Searching crystals that contain copper for a given minimum direct gap

Which of 9 crystals that contain copper has a minimum direct gap of 1.66 eV, within 0.04 eV? The minimum direct gap was calculated for one candidate at a time with B3LYP in VASP. All calculations start from structures relaxed with r2SCAN.

The mean atomic mass is available for all candidates and is tabulated here.

```
candidate            mean atomic mass (u)
LiGa2CuSe4 (I-4)                       66
Cu2HgSiTe4 (I-42m)                    108
K5CuS3 (P-62m)                         39
CuAgSb2Se4 (Pmn2_1)                    91
CuAgSb2S4 (Pmn2_1)                     68
ZnCu2GeTe2Se2 (P1)                     85
Cu2ZnSnSe4 (I-4)                       78
Ga2CuAgSe4 (I-4)                       78
Ga2CuAuSe4 (I-4)                       89
```

For crystals that contain copper, earlier results indicate that the minimum direct gap is mostly smaller where the mean atomic mass is higher. The choice of candidates follows this tendency.

For LiGa2CuSe4, the first candidate, the calculated minimum direct gap is 2.41 eV. To lower the result, a candidate with a higher mean atomic mass is needed. CuAgSb2Se4, at 91 u, gives 1.63 eV. This crystal meets the target within the tolerance and is the one sought.